Among 13 crystals that contain gallium, we search for one with a band gap of 1.77 eV within 0.10 eV, calculating each candidate separately with r2SCAN+rVV10 in VASP. The crystal structures used here had previously been relaxed with PBEsol.

The mean atomic mass of each candidate is already known and listed below.

| candidate | structure | mean atomic mass (u) |
|---|---|---|
| GaAlN2 | R-3m | 31 |
| ScGa2InO6 | R3 | 40 |
| GaIn2As3 | Imm2 | 87 |
| Sc2AlGa3P6 | P31m | 43 |
| GaInSb2N4 | P3m1 | 61 |
| Al5GaSb6 | Pm | 78 |
| GaFe2P | P2_1 | 53 |
| GaAlP2 | R3m | 40 |
| Ga5BiSb4 | Cm | 104 |
| GaCuPt | half-Heusler | 109 |
| Al5GaN6 | P3m1 | 24 |
| ScZnGaO4 | R3m | 35 |
| Al5Ga2InSb2As6 | Pm | 68 |

Earlier results for crystals that contain gallium show that those with a higher mean atomic mass mostly have a smaller band gap. This guides the choice of the next candidate.

To start, we take Ga5BiSb4, which gives 0.00 eV. Too low, then. Next is Al5Ga2InSb2As6, whose mean atomic mass of 68 u is lower, and it yields 1.04 eV. A straight line through the last two results puts the target at a mean atomic mass of about 43 u. Of the remaining candidates, Sc2AlGa3P6 (43 u) comes nearest and gives 1.75 eV. Since this crystal meets the target, the search is complete after three runs.